Task: among 15 crystals of space group P321, find one whose formation energy is -2.04 eV/atom, within 0.09 eV/atom. The formation energy comes from MACE-MPA-0 calculations in MACE 0.3.16, done one at a time. Previous calculations provide the volume per atom for all candidates:

| candidate | volume per atom (Å³) |
|---|---|
| SiCO4 | 11.726 |
| NbVN2 | 10.530 |
| Si3GeO8 | 16.750 |
| TiGeO4 | 20.174 |
| ZrSiO4 | 20.816 |
| Ta5Cr5N12 | 10.095 |
| GeSnO4 | 21.165 |
| Co3Ni3N2 | 9.454 |
| SiGeO4 | 17.359 |
| TiNbN2 | 10.965 |
| ZrTiSi2O8 | 19.932 |
| Ta5NbFe2S12 | 16.866 |
| ZrTiO2 | 11.789 |
| Ba3Zn3As2TeO14 | 15.701 |
| CaCO3 | 12.698 |

For crystals of space group P321, earlier results show that the formation energy is mostly lower where the volume per atom is larger. This helps in choosing which candidate to try. The first candidate is Ta5Cr5N12. Its formation energy comes out as -0.78 eV/atom. Too high. The search moves to a larger volume per atom and takes Ba3Zn3As2TeO14 (15.701 Å³). Its result is -2.02 eV/atom. That matches the target of -2.04 eV/atom, so this is the crystal sought. The search stops here.